At what biaxial strain in the (001) plane does the density of Si4GeSn (I-4m2) come to 3.60 g/cm³, within a tolerance of 0.01 g/cm³? This is settled by calculations at the PBEsol level in VASP 6.6.1. Calculations are, however, available only at 0, +1.5, +3 and +4.5 %, so the answer must be drawn from these settings alone.

A first calculation at 0 % produces 3.73 g/cm³. It is known that stretching a crystal usually lowers its density. As the result obtained so far is too high, the search moves accordingly to +3 %, where the value is 3.60 g/cm³. This falls within the tolerance, and the search concludes after two runs.